# Selecting one of the crystals of two elements by its density

Which of 11 crystals of two elements has a density of 21.268 g/cm³, within 0.400 g/cm³? The density is calculated for one candidate at a time, with PBE in SIESTA. The table lists the candidates with their known mean atomic mass.

| candidate | mean atomic mass (u) |
|---|---|
| Si7Ge (P-43m) | 33.65 |
| TiRu (CsCl type) | 74.47 |
| CsF (CsCl type) | 75.95 |
| Ta2Sb (P6_3/mmc) | 161.22 |
| La2Se3 (P-3m1) | 102.95 |
| AgMo3 (Fm-3m) | 98.93 |
| CrH2 (fluorite) | 18.00 |
| LiAl3 (Cu3Au type) | 21.97 |
| LuI2 (fluorite) | 142.92 |
| Ir3W (Cu3Au type) | 190.12 |
| MgTe (P6_3mc) | 75.95 |

Earlier results for crystals of two elements show that those with a higher mean atomic mass mostly have a higher density. This trend guided the choice of candidates.

The first calculation, for LuI2, gives 6.871 g/cm³. The value is too low. The search moves to a higher mean atomic mass. Ir3W, with 190.12 u, gives 21.368 g/cm³. The crystal meets the condition. The search took two runs.